Using PBE+D3(BJ) in VASP 6.6.1, we look for the biaxial strain in the (0001) plane that brings the mean nearest-neighbour distance of Ta2Se3S (R3m) to 2.5180 Å, with a tolerance of 0.0010 Å. The available settings are limited to -3, -1.5, 0, +1.5 and +3 %.

Our first try is at -1.5 %, which gives 2.5252 Å.

Our current value is too high, and stretching a crystal usually moves its atoms apart. The search therefore moves to -3 %, which gives 2.5184 Å.

This lies within the tolerance around the target of 2.5180 Å, and the search stops after two runs.